### Screening crystals of space group P-6m2 that contain sulfur for a target density of states near the Fermi level

Which of 8 crystals of space group P-6m2 that contain sulfur reaches a density of states near the Fermi level of 0.525 states/eV per atom, within 0.010 states/eV per atom? To answer this, the density of states near the Fermi level is computed with LDA in the unnamed code for one candidate at a time. Earlier calculations already provide the mean nearest-neighbour distance for every candidate, and these values are collected in the following table.

```
candidate  mean nearest-neighbour distance (Å)
NbMoS4                                  2.4135
ReMoS4                                  2.3788
ZrReS4                                  2.4529
ReWS4                                   2.3822
TiReS4                                  2.3804
NbReS4                                  2.4052
Fe2SeS                                  2.2870
ReSnS4                                  2.4720
```

The choice is guided by earlier results for crystals of space group P-6m2 that contain sulfur, where the density of states near the Fermi level is mostly lower when the mean nearest-neighbour distance is larger.

The first calculation, for NbMoS4, yields 0.424 states/eV per atom. This is too low, so the next candidate should have a smaller mean nearest-neighbour distance. The choice is ReWS4, whose mean nearest-neighbour distance is 2.3822 Å, and it gives 0.534 states/eV per atom. This crystal is therefore the one the search was looking for, and the search ends after two runs.